Finding the strain along [001] under uniaxial stress that gives Ag3Sn (Pmmn) a chosen uniaxial stress

To find the strain along [001] under uniaxial stress at which Ag3Sn (Pmmn) has a uniaxial stress of 0.473 GPa within 0.070 GPa, runs at several settings are calculated with PBE in VASP. Calculations are available only at -1.6, -0.8, +0.8 and +1.6 %.

At +0.8 %, the first calculation gives 0.282 GPa. The value found up to this point is too low. More stretching needs more tensile stress, so the search moves to +1.6 %, where the result is 0.448 GPa. The target is reached within the tolerance, and the search finishes here.